Looking among crystals that contain antimony for a set maximum zone-centre phonon frequency without LO shift

Aim: among 9 crystals that contain antimony, find one with a maximum zone-centre phonon frequency without LO shift of 164.20 cm⁻¹, within 7.00 cm⁻¹. Candidates are calculated one by one with PBE+D4 in VASP.

Known in advance for every candidate is its mean atomic mass, given here.

| candidate | structure | mean atomic mass (u) |
|---|---|---|
| RbLi2Sb | Heusler | 55.3 |
| CsLi2Sb | Heusler | 67.1 |
| Sb2Te3 | R-3m | 125.3 |
| NaLi2Sb | Heusler | 39.7 |
| B2SbAs | P-4m2 | 54.6 |
| AlInSbAs | Pmm2 | 84.6 |
| Li2CuSb | Heusler | 49.8 |
| GaSb | wurtzite | 95.7 |
| Li2AgSb | Heusler | 60.9 |

Earlier results suggest a rule for crystals that contain antimony. Those with a higher mean atomic mass mostly show a lower maximum zone-centre phonon frequency without LO shift, and the next candidate is picked accordingly. Starting with GaSb, the result is 224.93 cm⁻¹. Since the value is too high, Sb2Te3 is chosen for its higher mean atomic mass of 125.3 u. Its result is 167.46 cm⁻¹. This crystal is the one sought. The search is complete after two runs.